## Choosing the biaxial strain in the (010) plane for a target volume per atom in ZrHf2TiSi4 (Pm)

We want to know at what biaxial strain in the (010) plane the volume per atom of ZrHf2TiSi4 (Pm) comes to 16.65 Å³, give or take 0.03 Å³. To find out, we run PET-OMAD-S in UPET. The available settings are -1.6, -0.8, 0, +0.8 and +1.6 %. Nothing in between can be computed.

Starting at 0 %, we obtain 16.36 Å³.

The result so far is too low. Since stretching a crystal usually gives it more volume, the next run uses +1.6 %, which gives 16.66 Å³.

The result lies within the tolerance, which completes the search.